At which biaxial strain in the (111) plane does SrH2 (fluorite) reach a volume per atom of 16.271 Å³, within 0.060 Å³? We answer this with PBEsol calculations in VASP. The available settings are -2.4, -1.2, 0, +1.2 and +2.4 %, and runs are limited to these.

Starting at +1.2 %, the calculation yields 16.524 Å³. It is known that stretching a crystal usually gives it more volume. As the current value is too high, the search moves to 0 % and obtains 16.247 Å³. This lies within the tolerance of the target, so the search ends after two runs. An interpolation between runs gives about +0.10 % for exactly 16.271 Å³.